In this section, the pressure was sought at which the volume per atom of AlGaIn2N4 (P3m1) reached 13.80 Å³ to within 0.06 Å³. The runs were made with revPBE in SIESTA. No settings other than 0, 3, 6, 9 and 12 GPa could be used for the runs.

A first run was made at 0 GPa. It gave 13.92 Å³. So far the result had been too high. It is known that pressure lowers the volume per atom. The search therefore moved to 6 GPa, and this gave 13.35 Å³.

Since the results at 0 GPa and 6 GPa lay on either side of the target, 3 GPa was chosen next, between them. The value there was 13.62 Å³. No setting met the tolerance. The target of 13.80 Å³ fell between the results for the adjacent settings 0 GPa and 3 GPa, of which 0 GPa came closer with 13.92 Å³. Linear interpolation placed the target at about 1.2 GPa.

All calculations mentioned in this section appear below, listed in the sequence in which they were run.

```
pressure (GPa)  volume per atom (Å³)
0                              13.92
6                              13.35
3                              13.62
```